### Searching crystals that contain gallium for a target band gap

Among 10 crystals that contain gallium, we seek one with a band gap of 0.250 eV, allowing a deviation of 0.050 eV. Each candidate is calculated separately with PBE, using GPAW 26.7.0. Structural relaxation was done in a separate, earlier step with PBEsol, and the values here were computed on the resulting structures. Before any calculation of the target property, the mean atomic mass of every candidate was already available, as listed below.

| candidate | structure | mean atomic mass (u) |
|---|---|---|
| AlGaIn2Bi2As2 | Pmm2 | 111.77 |
| Y2AlGaN4 | P2/m | 41.32 |
| Al4Ga4SbP7 | Pm | 45.34 |
| Ga2PN | Pm | 46.11 |
| AlGaSbAs | Pm | 73.35 |
| Sc3Ga2InN6 | P2/m | 39.43 |
| GaInBi2O6 | R3 | 69.85 |
| GaInSe3 | C2/m | 84.29 |
| GaAs3N4 | P3m1 | 43.81 |
| AlGa2SbAs2 | Pmn2_1 | 73.01 |

Among crystals that contain gallium, earlier results indicate that a higher mean atomic mass mostly goes with a smaller band gap, so the search was steered by the mean atomic mass of each candidate.

A first calculation, for GaInSe3, returns 0.000 eV.

Being below the target, this calls for a lower mean atomic mass. The next candidate is therefore AlGaSbAs, whose mean atomic mass of 73.35 u leads to 0.240 eV.

This crystal is therefore the one the search was looking for, found after two runs.